Status of the search among crystals of three elements for a wanted formation energy

I have 9 crystals of three elements to choose from, and I want one with a formation energy of −2.288 eV/atom within 0.060 eV/atom. I compute the formation energy for one candidate at a time, with PBEsol in VASP 6.6.1.

Before choosing, I collected the mean nearest-neighbour distance of each candidate from earlier calculations, as shown in the following table.

```
candidate	mean nearest-neighbour distance (Å)
CuAsTe2 (R-3m)	2.78
TaVC2 (Imm2)	2.14
Y3AlN4 (P-43m)	2.08
ScZrPd4 (F-43m)	2.76
TaWO4 (Pmn2_1)	1.99
Ti4NiRh5 (P4/mmm)	2.60
Co2NiPt (R3m)	2.46
FeCoNi2 (I-4m2)	2.45
VSeO (Cmmm)	2.10
```

I used a trend from earlier results for crystals of three elements. Those with a larger mean nearest-neighbour distance mostly also have a higher formation energy.

The first candidate is Y3AlN4, with a formation energy of −1.408 eV/atom. The value is above the target. I therefore chose TaWO4, with its smaller mean nearest-neighbour distance of 1.99 Å, and got −2.301 eV/atom. I therefore ended the search here, since this is the crystal I set out to find.